# Searching manganese-doped crystals that contain selenium for a target change in volume per atom

Which of the 10 manganese-doped crystals that contain selenium has a change in volume per atom of −1.5 %, within 0.1 %? To answer this, candidates were calculated one after another with MACE-MPA-0 in MACE. Values of distance to the site's neighbours for each candidate, taken from earlier calculations, are listed below.

```
candidate     crystal structure                                                                defect  mean distance to neighbours (Å)
Cu3AsSe4                  I-42m                                            Mn-doped, cell of 32 atoms                           2.4522
Na4Ag4Te2SeS               I4mm                                            Mn-doped, cell of 24 atoms                           3.0254
SrYCuSe3                   Cmcm                                            Mn-doped, cell of 36 atoms                           2.5208
Cu2ZnSnSe4                I-42m                                            Mn-doped, cell of 32 atoms                           2.5287
Rh3Pb2Se2                  R-3m                                            Mn-doped, cell of 28 atoms                           2.8804
Hg2TeSe                    P3m1                                            Mn-doped, cell of 36 atoms                           2.6878
Li2ZnSeO                 P4/mmm                                            Mn-doped, cell of 40 atoms                           2.0253
GaAgSe2                   I-42d                                            Mn-doped, cell of 32 atoms                           2.5865
Ti3SeS2                   P-6m2                                            Mn-doped, cell of 24 atoms                           2.5808
ZnCdSeS                    Pmm2  Mn-doped, +0.75% biaxial strain in the (100) plane, cell of 32 atoms                           2.4795
```

For manganese-doped crystals that contain selenium, previous calculations indicate that those with a larger distance to the site's neighbours mostly have a smaller change in volume per atom, and the next candidate was chosen on this basis. Mn-doped Cu3AsSe4 was calculated first, with a change in volume per atom of 1.6 %. The result lies above the target. The next candidate, Mn-doped Rh3Pb2Se2, has a larger distance to the site's neighbours (2.8804 Å) and gave −1.5 %. This crystal thus satisfies the target of −1.5 % and concludes the search.